Which biaxial strain in the (001) plane gives Ni2Pd4Ge3 (Amm2) the in-plane stress we want?

Using PBEsol in VASP 6.6.1, I look for the biaxial strain in the (001) plane at which the in-plane stress of Ni2Pd4Ge3 (Amm2) equals −2.2 GPa, within 0.3 GPa. You can choose among -2, -1, +1 and +2 %, since these are the settings at which runs can be done.

My first run, at −1 %, gives −1.4 GPa. With the value too high, I look at what we know: more stretching needs more tensile stress. This points me to −2 %, and that run gives −2.8 GPa. The target of −2.2 GPa falls between the results of the neighbouring settings −2 % and −1 %, and neither lies within the tolerance. So I end without a match and note −2 % as the closest, with −2.8 GPa. Drawing a straight line between the two results, I estimate about −1.6 %.